Search log for Zr2InMo2Te8 (Imm2): which biaxial strain in the (001) plane gives a density of 6.68 g/cm³, with a tolerance of 0.01 g/cm³? Each point is a PBE calculation in VASP 6.6.1. Available settings for the runs: -0.5, 0, +0.5 and +1 %, and no others.

First run at +0.5 %: 6.61 g/cm³.

With the value too low and the fact that stretching a crystal usually lowers its density, -0.5 % is the next setting to run. It yields 6.68 g/cm³.

That is within tolerance, so the search stops here.